Target: a band gap of 5.628 eV, within 0.200 eV, among 12 crystals that contain fluorine. Each candidate is calculated in turn with LDA in FLEUR MaX-R8.1. The underlying structures come from a prior relaxation with PBEsol. The mean atomic mass of each candidate is already known:

```
candidate,structure,mean atomic mass (u)
K4Cl3F,Pm-3m,35
MgF2,fluorite,21
In2BiF,P4/nmm,114
Na2ClF,P4/mmm,25
KPbF3,cubic perovskite,61
Ba2IBrF2,P4mm,87
LaPrCF,R3m,78
BaClF,P4/nmm,64
BaCaI2F2,R3m,78
NiHgF3,cubic perovskite,63
BiOF,R-3m,81
BiF3,Fm-3m,66
```

The choice is guided by earlier results for crystals that contain fluorine: where the mean atomic mass is higher, the band gap is mostly smaller. The band gap of BaCaI2F2, the first candidate, comes out as 3.202 eV. Too low, so we move to a lower mean atomic mass: K4Cl3F, with 35 u, gives 4.731 eV. To raise the result, Na2ClF is chosen for its lower mean atomic mass of 25 u. It gives 4.933 eV. The value is below the target. A candidate with a lower mean atomic mass, MgF2 at 21 u, gives 6.085 eV. Of the values computed in four runs, the one for MgF2 (6.085 eV) came closest. By those results and the search rule, the wanted crystal should have a mean atomic mass between 21 u and 25 u. No untried candidate falls there, so the search ends without a result.